**On the choice of thickness of a film with (10-10) faces that gives LiC6 (P6/mmm) a desired mean nearest-neighbour distance**

The question here is at which thickness of a film with (10-10) faces the mean nearest-neighbour distance of LiC6 (P6/mmm) reaches 1.463 Å, within 0.003 Å, and calculations with PBEsol in Quantum ESPRESSO are used to answer it. Only the settings 3.7, 7.5, 11.2 and 14.9 Å are open to calculation, which means that the value in question has to be located within this fixed set.

The search opens with a run at 14.9 Å, which gives 1.521 Å. The search began at an end of the available settings, where the result proved too high. With every remaining option on the opposite side, the natural next step was 11.2 Å, and it produced 1.510 Å. The change was in the right direction but fell short, and a run at 7.5 Å, further along, gives 1.485 Å. The last step went the right way but not far enough, so the next run goes further, to 3.7 Å. It gives 1.465 Å. That is close enough to 1.463 Å, so no further run is needed.